**Adjusting the biaxial strain in the (001) plane to obtain a target in-plane stress for ThB6 (Pm-3m)**

We searched for the biaxial strain in the (001) plane that brought the in-plane stress of ThB6 (Pm-3m) to -7.475 GPa, within 1.000 GPa, using PBEsol calculations performed with the unnamed plane-wave code. The grid of settings comprised -1.6, -0.8, +0.8 and +1.6 % only.

The search began at -1.6 %, where the value was -9.754 GPa.

Because more stretching needs more tensile stress, and the result up to that point was too low, -0.8 % was chosen next. It gave -4.699 GPa. Although the target of -7.475 GPa fell between the results of the adjacent settings -1.6 % and -0.8 %, neither was within the tolerance. The nearest result was -9.754 GPa, obtained with -1.6 %. Interpolating linearly gave an estimate of about -1.24 % for the target.